## Progress on a search of crystals that contain gallium by band gap

Which of the 10 crystals that contain gallium reaches a band gap of 0.6 eV, within 0.1 eV? We answer this by calculating candidates one at a time with LDA in GPAW 26.7.0. The crystal structures were relaxed beforehand with r2SCAN, a different method from the one used for these values.

Below is the mean atomic mass of each candidate, which is available before any of the new calculations.

```
candidate          mean atomic mass (u)
AlGa6InN8 (Cm)                    42.01
YGaO3 (C2/m)                      41.33
AlGaAg2Se4 (I-4)                  78.54
Sc3Ga2InN6 (C2)                   39.43
GaAs (Pa-3)                       72.32
YAl2GaN4 (Pm)                     33.58
AlGaPN (Pmc2_1)                   35.42
La5Ga3 (P6_3/mcm)                112.96
AlGa7N8 (P3m1)                    39.19
LiGaO2 (Pna2_1)                   27.17
```

We let earlier results guide the search. For crystals that contain gallium, those with a higher mean atomic mass have mostly shown a smaller band gap. For the first candidate, AlGa7N8, the result is 2.3 eV. The target lies lower, so we went to a crystal with a higher mean atomic mass: AlGaAg2Se4, at 78.54 u, which gives 0.6 eV. This crystal meets the target within the tolerance, so no further candidates were needed after two runs.